# The biaxial strain in the (100) plane at which HfTi3N4 (C2/m) reaches a target in-plane stress

The question here is which biaxial strain in the (100) plane sets the in-plane stress of HfTi3N4 (C2/m) to 8.1 GPa, within 0.9 GPa, and we answer it with SevenNet-0 calculations in SevenNet 0.13.0. Only the settings -2.4, -1.2, +1.2 and +2.4 % are open to calculation.

We start at -2.4 % and obtain -8.7 GPa. The value so far is too low. Since more stretching needs more tensile stress, the next run moves to -1.2 %, which gives -4.2 GPa. A straight line through the two latest results crosses the target near +2.1 %. We therefore calculate at +2.4 %, the nearest setting, and get 8.5 GPa. This lies within the tolerance of the target, so the search ends.